**How the biaxial strain in the (0001) plane controls the density of Si4GeSnC4 (P3m1)**

The question is this. At which biaxial strain in the (0001) plane does the density of Si4GeSnC4 (P3m1) reach 4.360 g/cm³, within 0.009 g/cm³? Calculations with rev-vdW-DF2 in VASP 6.6.1 will answer it. Only the settings -0.75, 0, +0.75 and +1.5 % can be computed. Values between them are not available.

The first run, at +0.75 %, gives 4.296 g/cm³. The current value is too low. We recall that stretching a crystal usually lowers its density. This points to -0.75 % as the next setting, and the calculation gives 4.416 g/cm³. Drawing a straight line through the last two points, we expect the target near -0.05 %. The run at 0 %, the nearest setting, gives 4.355 g/cm³. This is within the tolerance. No further run is needed.